The question was at which share of Be replaced by Si the lattice parameter a of Be5Au (F-43m) reached 6.141 Å, within 0.010 Å. It was answered with PBE calculations in GPAW. Runs were available for 0, 2.5, 5 and 20 %, and only for these.

A first run was made at 5 %. It gave 6.211 Å.

The value was above the target. With one run only the direction was unknown, so 0 % was tried next, giving 6.135 Å. With this the target of 6.141 Å was met within the tolerance, and the search stopped.